**Finding a target band gap among crystals of four elements**

This entry searches 14 crystals of four elements for a band gap of 4.29 eV, within 0.20 eV. Each candidate is calculated in turn with HSE06 in VASP 6.6.1. The geometries used here come from an earlier relaxation with PBE+D3(BJ). The mean atomic mass is available for all candidates before the search. The list follows.

| candidate | structure | mean atomic mass (u) |
|---|---|---|
| AlCuBr2Cl2 | Cm | 53.54 |
| BiSbTeSe2 | P2/m | 123.26 |
| MgCdH4O4 | C2/m | 20.47 |
| In6TeSe2S3 | Cm | 89.22 |
| CaZn2CdBr8 | P-1 | 76.87 |
| W2Mo2Se3S5 | Pm | 79.73 |
| BiSbSe2I2 | P2_1/m | 123.75 |
| BiSbSe2Cl2 | P2_1/m | 93.26 |
| ZnBeTeSe | Pmm2 | 70.24 |
| HfPtSe3S | Pm | 107.09 |
| ReWSe2S2 | P-3m1 | 98.69 |
| Sc2InBiTe6 | Pm | 117.93 |
| SiSnSe2S2 | P2/m | 61.48 |
| MoSnSe3S | P3m1 | 80.61 |

For crystals of four elements, the band gap mostly falls as the mean atomic mass rises. Earlier results show this. The choice of the next candidate follows it. The first run is for SiSnSe2S2. Its band gap is 1.25 eV. Below the target. The search turns to MgCdH4O4, whose mean atomic mass is 20.47 u, a lower value. Its result is 4.15 eV. The crystal meets the target. No further candidates are needed.